**The biaxial strain in the (001) plane that gives Hf4N3 (I4/mmm) a chosen density**

For Hf4N3 (I4/mmm), the density depends on biaxial strain in the (001) plane. The aim is a value of 13.551 g/cm³, within 0.020 g/cm³. The calculations are done with r2SCAN in the unnamed plane-wave code. The settings at which a calculation may be performed are restricted to -1, -0.5, 0, +0.5 and +1 %.

The first run is at +0.5 %. It gives 13.462 g/cm³. So far the result was too low. It is known that stretching a crystal usually lowers its density. That pointed to 0 % as the next setting. The run gave 13.551 g/cm³. The value is close enough to the target. No further runs are needed.